The aim of this part is to find the strain along [0001] under uniaxial stress at which the band gap of BeHgS2 (R3m) reaches 0.771 eV, to within 0.020 eV, using PBEsol calculations in Quantum ESPRESSO 7.5. Only the settings 0, +1.2, +2.4 and +3.6 % were available for the runs.

A first run was made at +3.6 % and gave 0.429 eV.
A value below the target was obtained in the first run, which used a setting at one end of the range. The search is therefore continued on the one remaining side, with +1.2 %. The result is 0.676 eV.
A linear estimate from the last two runs puts the target near +0.3 %, so I chose the nearest available setting, 0 %, where the result is 0.783 eV.
Since this result lies within the tolerance, the search was complete after three runs.